### GeO2 (Pa-3): setting the mean nearest-neighbour distance by adjusting the pressure

You wanted to know what pressure brings the mean nearest-neighbour distance of GeO2 (Pa-3) to 1.920 Å, give or take 0.002 Å. I ran rigid-ion Morse calculations in LAMMPS to find out. Bear in mind that the only settings available for runs are 0, 3, 6 and 12 GPa.

A first calculation at 0 GPa came out at 1.939 Å. So far the value had come out too high. As pressure usually brings the atoms closer together, the sensible next step was 6 GPa, and that run gave 1.927 Å. A linear estimate from the last two points puts the target at roughly 9.5 GPa, so the next run was at 12 GPa, the closest available setting, giving 1.915 Å. So the search ends without a match. The target, 1.920 Å, falls between the results for the neighbouring settings 6 GPa and 12 GPa, and neither is within the tolerance. The closest result is 1.915 Å, for 12 GPa. On a straight line between the two, the target would be met at about 9.5 GPa.